Which thickness of a film with (110) faces gives W (bcc) the density of states near the Fermi level we want

For W (bcc), I look for the thickness of a film with (110) faces at which the density of states near the Fermi level comes to 0.61 states/eV per atom, within 0.01 states/eV per atom, using RPBE in ABINIT. These values use structures that I first relax with PBEsol. I can run the calculations at 4.5, 8.9, 13.4 and 17.9 Å and at no other settings.

Starting at 8.9 Å, I get a value of 0.71 states/eV per atom. That is too high, and one run does not tell me which way to go, so I make a second run at 17.9 Å. It gives 0.59 states/eV per atom.

The results at 8.9 Å and 17.9 Å lie on either side of the target, so 13.4 Å is next. It gives 0.61 states/eV per atom. That result is close enough to 0.61 states/eV per atom, and the search ends after three runs.

For reference, this table collects every run from the text above, in the order in which I ran them.

```
thickness (Å)  DOS within 0.2 eV of the Fermi level (states/eV per atom)
8.9                                                                 0.71
17.9                                                                0.59
13.4                                                                0.61
```